Calculations with EAM in LAMMPS are used to find a biaxial strain in the (001) plane for CoCu2Ag (C2/m). At that setting, the mean nearest-neighbour distance should equal 2.5873 Å within 0.0010 Å. Only the settings 0, +1, +2 and +3 % can be computed. Values between them are not available.

A first calculation at 0 % yields 2.5907 Å. The value from the first run is too high. That run used the outermost setting, so nothing lies further in that direction. We therefore turn to +2 %, and obtain 2.5789 Å. Drawing a straight line through the last two points, we expect the target near +0.6 %. The run at +1 %, the nearest setting, gives 2.5880 Å. The result is close enough to 2.5873 Å. The search is complete after three runs.